Searching crystals that contain iron for a wanted net spin moment per atom

We search 9 crystals that contain iron for a net spin moment per atom of 1.6 μB, within 0.1 μB. Each candidate needs its own calculation. These use PBEsol in VASP. We start from known values. The table shows the density of states near the Fermi level of each candidate, taken from earlier calculations.

| candidate | structure | DOS within 0.2 eV of the Fermi level (states/eV per atom) |
|---|---|---|
| RbFe2Bi2 | I4/mmm | 0.479 |
| V2Ga2Fe3Co | R3m | 0.692 |
| FeCuBC | Amm2 | 0.581 |
| FeCoNi2B2 | Fmm2 | 0.955 |
| Fe3Ni3Se4 | Cm | 0.946 |
| YFeS3 | cubic perovskite | 0.860 |
| TaFeSi2Pb2 | C2/m | 0.594 |
| TaFeGe | P-62m | 0.784 |
| FeCo3 | C2/c | 0.964 |

Earlier results for crystals that contain iron show a trend. Those with a higher density of states near the Fermi level mostly have a larger net spin moment per atom. We use this to choose the next candidate.

We begin with TaFeGe, which gives 0.0 μB. Too low. We move to a higher density of states near the Fermi level and choose FeCoNi2B2 (0.955 states/eV per atom). The result is 0.4 μB. The last result is too low. We therefore try FeCo3, whose density of states near the Fermi level of 0.964 states/eV per atom is higher. This gives 1.8 μB. Look at the range of density of states near the Fermi level that the search points to. It runs from 0.955 states/eV per atom to 0.964 states/eV per atom. This range follows from the results so far and from the rule that guided the search. None of the remaining candidates lies in it. Of all crystals tried in the three runs, FeCo3 came nearest, at 1.8 μB. So the search ends without finding the wanted crystal.